**Selection among crystals of space group I-42d by minimum optical phonon frequency**

The task is to find, among 14 crystals of space group I-42d, one with a minimum optical phonon frequency within 3.0 cm⁻¹ of 100.3 cm⁻¹. Each candidate requires a separate HSE06 calculation in the unnamed plane-wave code. Values of mean nearest-neighbour distance for the candidates, from earlier calculations:

| candidate | mean nearest-neighbour distance (Å) |
|---|---|
| MgSiAs2 | 2.424 |
| ScCuS2 | 2.379 |
| SiSnAs2 | 2.501 |
| MgGeP2 | 2.383 |
| AlAgTe2 | 2.675 |
| AlCuTe2 | 2.613 |
| AlAuTe2 | 2.665 |
| MgGeAs2 | 2.483 |
| AgInTe2 | 2.811 |
| ZnGeP2 | 2.344 |
| CuInS2 | 2.378 |
| SiPbAs2 | 2.521 |
| NaAlTe2 | 2.742 |
| GeS2 | 2.226 |

The choice is guided by earlier results for crystals of space group I-42d, in which a larger mean nearest-neighbour distance was mostly accompanied by a lower minimum optical phonon frequency.

1. AlAuTe2 is calculated first. Its minimum optical phonon frequency is 24.1 cm⁻¹.
2. The result falls short of the target. The next candidate has a smaller mean nearest-neighbour distance: GeS2 (2.226 Å), giving 97.5 cm⁻¹.

With this result the crystal matches the target of 100.3 cm⁻¹ within the tolerance, and the search stops.